# How the biaxial strain in the (0001) plane sets the mean nearest-neighbour distance of InBP2 (R3m)

We want to find the biaxial strain in the (0001) plane at which the mean nearest-neighbour distance of InBP2 (R3m) reaches 2.0918 Å, within 0.0007 Å. To answer this, we run LDA calculations in CP2K. The settings open to us are limited to -3.6, -2.4, -1.2 and 0 %, so only these can be considered.

A first run at 0 % gives a value of 2.1051 Å.

The result is too high. Physics helps with the next choice here: stretching a crystal usually moves its atoms apart. Following this, we move to -2.4 %, which gives 2.0943 Å.

The direction was right, but the target is not yet reached. Going on to -3.6 %, we obtain 2.0917 Å.

With this, the target of 2.0918 Å is met within the tolerance, and we stop.

By interpolation between the runs, the exact value 2.0918 Å corresponds to about -3.55 %.